We sought the biaxial strain in the (001) plane at which the density of HfTiSiC (Pmn2_1) reaches 8.045 g/cm³, within 0.040 g/cm³, using PBEsol calculations in VASP 6.6.1. Runs can be performed at -2.4, -1.2, 0, +1.2 and +2.4 %, and at no other setting.

The first run, at −1.2 %, gave 8.410 g/cm³. So far the result is too high. It is known that stretching a crystal usually lowers its density. The search therefore moves to 0 %. There the value is 8.218 g/cm³. Drawing a straight line through the last two results gives about +1.1 % for the target. The closest setting available, +1.2 %, gave 8.036 g/cm³. This lies within the tolerance of the target value. No further runs are needed.

The table that follows reports each run in the order of calculation.

```
strain (%)  density (g/cm³)
−1.2                  8.410
0                     8.218
1.2                   8.036
```